At which share of Zn replaced by Li does the density of ZnAg (CsCl type) reach 6.31 g/cm³, within 0.20 g/cm³? We answer this with PET-OMat-S calculations in UPET. The available settings are 0, 25, 50, 75 and 100 %. No other settings can be run.

At 75 %, the first run gives 6.78 g/cm³.

Too high. A second run at 100 % is needed to see the trend. It gives 5.92 g/cm³. 75 % and 100 % are neighbours, and the target of 6.31 g/cm³ falls between their results. Neither is within the tolerance. No setting meets the target. The nearest result is 5.92 g/cm³, from 100 %. Linear interpolation puts the target at about 89 %.